Mean nearest-neighbour distance of TaNbV2N4 (Pmm2) as a function of biaxial strain in the (001) plane

Task: find the biaxial strain in the (001) plane at which TaNbV2N4 (Pmm2) has a mean nearest-neighbour distance of 2.1417 Å, give or take 0.0010 Å. Each run uses PBEsol in VASP. The available settings are 0, +1, +2 and +3 %. No others can be run.

To begin, we take +2 %. This yields 2.1384 Å. The current value is too low. It is known that stretching a crystal usually moves its atoms apart. This points towards +3 %, which gives 2.1449 Å. Here no setting is good enough. The target, 2.1417 Å, lies between the results for +2 % and +3 %, which are neighbours. Both are outside the tolerance. Of the two, +3 % comes closest with 2.1449 Å. Interpolating linearly, the target would be reached at about +2.5 %.